The task is to find, among 11 crystals of space group Pm, a crystal with a longitudinal speed of sound of 3.383 km/s, within 0.300 km/s. The longitudinal speed of sound is computed for one candidate after another, using PBEsol in the unnamed code.

Earlier calculations give the mean nearest-neighbour distance of each candidate. The table below lists these values.

| candidate | mean nearest-neighbour distance (Å) |
|---|---|
| HfGeSn2O8 | 1.9835 |
| Si7SnC8 | 1.8938 |
| Ca4Cl5F3 | 2.4906 |
| Si7PbC8 | 1.8970 |
| In4TeS3 | 2.5730 |
| Al2In2As3P | 2.4669 |
| Si7GeC8 | 1.8875 |
| Si2SnN4 | 1.7966 |
| Pd3PtSi4 | 2.4251 |
| TaNbMo2As8 | 2.5641 |
| LaBr2Cl | 2.9944 |

Earlier results give us a guide for crystals of space group Pm. In them, the mean nearest-neighbour distance and the longitudinal speed of sound mostly move in opposite directions. So a larger mean nearest-neighbour distance points to a lower longitudinal speed of sound.

Step 1: calculate Ca4Cl5F3. The result is 4.216 km/s. The last result lies above the target. We pick TaNbMo2As8, since its mean nearest-neighbour distance of 2.5641 Å is larger. Its result is 5.610 km/s. With TaNbMo2As8, the search took a step backwards. The mean nearest-neighbour distance is evidently not the only influence. We keep searching. We are above the target. We therefore move to a larger mean nearest-neighbour distance. The candidate LaBr2Cl has 2.9944 Å and gives 3.386 km/s. The tolerance is met. We have found the crystal after three runs.